How I found the share of Ti replaced by Ta for a chosen lattice parameter c in TiB2 (P6/mmm)

I wanted to find the share of Ti replaced by Ta at which TiB2 (P6/mmm) has a lattice parameter c of 3.2302 Å, give or take 0.0050 Å, and used PBEsol in VASP to get there. Runs are only possible at 0, 33.3, 66.7 and 100 %, so I'll stick to those.

I started at 66.7 % and got 3.2451 Å. The value is above the target, and with a single point I can't tell the direction, so I tried 100 % next, which gives 3.2896 Å. Wrong direction. Going to 33.3 %, on the other side, gives 3.2195 Å. I ended up bracketing 3.2302 Å between 33.3 % and 66.7 %. These are adjacent settings and neither gets within the tolerance. Of the two, 33.3 % comes closest at 3.2195 Å, and linear interpolation puts the target at about 47 %.